**A wanted mean nearest-neighbour distance for Ba4Mg2In2Si3Ge (Fmm2) by adjusting the strain along [001] under uniaxial stress**

Calculations with PET-OMAD-S in UPET are used to find the strain along [001] under uniaxial stress at which the mean nearest-neighbour distance of Ba4Mg2In2Si3Ge (Fmm2) equals 2.941 Å within 0.001 Å. The choice is limited to -1, -0.5, 0, +0.5 and +1 %, since calculations are possible at these settings and at no others.

Starting at 0 %, the result is 2.945 Å.

It is known that stretching a crystal usually moves its atoms apart. Because the current value is too high, the next run used -0.5 % and obtained 2.941 Å. That result is within the tolerance, and the search stops after two runs.